Finding the biaxial strain in the (001) plane that gives Al3CoNi2 (P4/mmm) the desired density

Calculations with PBEsol in GPAW 26.7.0 were used to determine at which biaxial strain in the (001) plane the density of Al3CoNi2 (P4/mmm) comes to 6.136 g/cm³, within 0.007 g/cm³. Runs are available at -1, 0, +1 and +2 % and at no other settings, which means the setting in question can only be one of these.

The search begins at +2 %, where the result is 6.000 g/cm³. It is known that stretching a crystal usually lowers its density. With the current value too low, this pointed the search toward 0 %, and the run there gave 6.112 g/cm³. Since the step was in the right direction yet too small, the next setting, −1 %, lies further on. It gives 6.140 g/cm³. That is close enough to 6.136 g/cm³ to fall within the tolerance, and no further runs were needed. Interpolated between the runs, the setting for exactly 6.136 g/cm³ comes to about −0.86 %.